For TaW6 (I4/mmm) I wanted the biaxial strain in the (001) plane at which the in-plane stress reaches -7.58 GPa, within 0.70 GPa. I searched for it with EAM calculations in LAMMPS. The settings are limited to -1.5, -0.75, +0.75 and +1.5 %, so any run has to use one of them.

I started at -0.75 %, which gave -3.77 GPa.
The current value is too high. More stretching needs more tensile stress, so I chose -1.5 % as the next setting. It gave -7.56 GPa.
Since this lies within the tolerance, no further runs were needed. The search took two runs in total.